TaNbW2Se8 (Pmm2): matching a target lattice parameter c by varying the share of Se replaced by S

The question was at which share of Se replaced by S the lattice parameter c of TaNbW2Se8 (Pmm2) reached 5.71 Å, within 0.01 Å. We answered it with r2SCAN+D3(BJ) calculations in VASP. The available settings were 0, 25, 62.5, 87.5 and 100 %. No others could be used.

We started at 87.5 %. The result was 5.66 Å.

The result fell short. We needed a second point, so we ran at 62.5 %. The value was 5.71 Å. The target was 5.71 Å, and this result fell within the tolerance. The search ended.